For ZrO2 (P4_2/nmc), the aim is a volume per atom of 12.5 Å³, within 0.1 Å³. The question is what isotropic strain gets there, and PBE calculations in the unnamed code answer it. The search is confined to -2.74, -1.88, -1.53, 0, +1.28 and +2.75 %, as these are the only settings at which runs can be made.

To begin with, a calculation at 0 % yields 11.5 Å³. The result so far is too low, and physics points the way: a stretched lattice has more volume per atom. Moving accordingly to +2.75 % gives 12.5 Å³. This lands close enough to the target of 12.5 Å³, and the search stops there.